For BN (zinc blende), the biaxial strain in the plane normal to [001] is sought at which the pressure comes to −10.3 GPa within 0.1 GPa. The runs use PBEsol in the unnamed code. Calculations are available only at the following settings: -2.73, -0.23, +1.78 and +1.84 %.

At −2.73 %, the first run yields 17.9 GPa.

The result is too high, and because stretching a crystal lowers the pressure in it, the next setting is −0.23 %. It yields 1.4 GPa.

A linear estimate from the last two runs points to about +1.543 %. The closest setting available is +1.78 %, which gives −9.9 GPa.

A straight line through the last two runs reaches the target at about +1.851 %. The nearest available setting, +1.84 %, gives −10.2 GPa.

The result meets the target of −10.3 GPa within the tolerance, so no further run is needed. The search took four runs.